Which of 11 crystals of space group P-43m that contain carbon has a bulk modulus of 175.10 GPa within 10.00 GPa is determined by GFN1-xTB calculations in tblite 0.8.0, one candidate at a time.

The table lists the mean nearest-neighbour distance of the candidates, taken from earlier calculations.

```
candidate  mean nearest-neighbour distance (Å)
Ge3C5                                    1.764
Ti4GeC3                                  2.101
Ge7C                                     2.307
GeC7                                     1.647
Si4Ge3C                                  2.202
SiC7                                     1.636
Si3GeC4                                  1.946
Ge5C3                                    2.127
SiGe3C4                                  1.957
Si3PbC4                                  1.980
Si3SnC4                                  1.945
```

Among crystals of space group P-43m that contain carbon, a larger mean nearest-neighbour distance has mostly gone with a lower bulk modulus in earlier results. The search uses this as a guide.

Ge7C comes first and gives 83.90 GPa.

To raise the result, Ti4GeC3 is chosen for its smaller mean nearest-neighbour distance of 2.101 Å. It gives 107.23 GPa.

The value is below the target. A candidate with a smaller mean nearest-neighbour distance, SiGe3C4 at 1.957 Å, gives 173.21 GPa.

The result meets the target of 175.10 GPa within tolerance, and the search ends with this crystal after three runs.